The target is a longitudinal speed of sound of 3.284 km/s, within 0.100 km/s, among 12 crystals that contain antimony. We evaluate the candidates singly with PBEsol in VASP.

Earlier calculations give the volume per atom of each candidate, as the table lists.

```
candidate,volume per atom (Å³)
Ga4SbAs2P (Pm),23.43
Nb4Fe4Sb3As (P-43m),16.50
GaTlSb2 (P-4m2),32.43
AlGa2SbAs2 (Imm2),24.74
Ga5SbAs4 (Cm),23.78
Cs2AgSbCl6 (Fm-3m),29.49
BaSbPO2 (P4/mmm),18.15
AlInSbAs (P3m1),28.69
Mg2NiAgSb2 (P-4m2),20.23
TaRuSb (half-Heusler),19.13
B12SbP (R3m),9.46
BaMg2Sb2 (P-3m1),31.65
```

Earlier work on crystals that contain antimony shows the longitudinal speed of sound mostly falling as the volume per atom rises, so candidates with a larger volume per atom are expected to have a lower longitudinal speed of sound.

1. We begin with BaMg2Sb2, which gives 4.050 km/s.
2. Since the value lies above the target, we choose a larger volume per atom and calculate GaTlSb2 (32.43 Å³), which gives 3.232 km/s.

That matches the target of 3.284 km/s, and the search stops after two runs.